For 12 crystals that contain platinum, a density of states near the Fermi level of 0.551 states/eV per atom is sought, within 0.020 states/eV per atom. One candidate at a time is calculated, using HSE06 in the unnamed plane-wave code. The table below gives the known mean atomic mass of every candidate.

```
candidate              mean atomic mass (u)
CoPtSi2 (Pmc2_1)                       77.5
LiPt8 (I4/mmm)                        174.2
CuPt (P4/mmm)                         129.3
Ti3Co4Pt (R-3m)                        71.8
Au2Pt (Immm)                          196.3
PdPt2 (I4/mmm)                        165.5
NiPtSi2 (Pmc2_1)                       77.5
PdPtSi (half-Heusler)                 109.9
NiPtSiGe (Pmn2_1)                      88.6
Pt3Ru3W2 (P-6m2)                      157.0
PtRu (P4/nmm)                         148.1
Cu3Pt (I4/mmm)                         96.4
```

Earlier results for crystals that contain platinum show that those with a higher mean atomic mass mostly have a higher density of states near the Fermi level. This is used to guide the choice. The first candidate is CuPt. Its density of states near the Fermi level comes out as 0.444 states/eV per atom. The value is too low. The next candidate, PtRu, has a higher mean atomic mass (148.1 u). For it, 0.571 states/eV per atom is obtained. With this crystal, the search is complete after two runs.